Finding the pressure that gives Ge2C3 (R-3m) the wanted lattice parameter c

We want the pressure at which Ge2C3 (R-3m) has a lattice parameter c of 48.35 Å, within 0.08 Å. The calculations for this are done with GFN1-xTB in tblite. The available settings are 0, 1.5, 3 and 4.5 GPa, and runs can only be done at these values.

The calculation at 0 GPa comes first and gives 49.17 Å.

So far the value is too high. Here some physics helps: pressure usually shortens the lattice parameters. Following that, we try 1.5 GPa and get 48.35 Å.

We have hit the target of 48.35 Å closely enough, so no more runs are needed. In total the search took two runs.